**A search over the shear strain between [0001] and [11-20] for the Fermi velocity of Ru (hcp)**

This section determines the shear strain between [0001] and [11-20] for which Ru (hcp) attains a Fermi velocity of 6.457 ×10⁵ m/s, to within 0.007 ×10⁵ m/s, using PBEsol calculations in the unnamed code. For this question, the available settings are 0, +1.5, +3 and +4.5 %. Runs at any setting in between cannot be made.

Starting at +1.5 %, the calculation returns 6.582 ×10⁵ m/s. With the value above the target and only one run available, it is not clear in which direction to proceed, so the setting is tried at +3 % as well. This gives 6.532 ×10⁵ m/s.

The last two runs define a straight line that crosses the target at about +5.3 %. Of the available settings, +4.5 % is closest, and it yields 6.455 ×10⁵ m/s. With this result the target of 6.457 ×10⁵ m/s is met within the tolerance, and the search ends.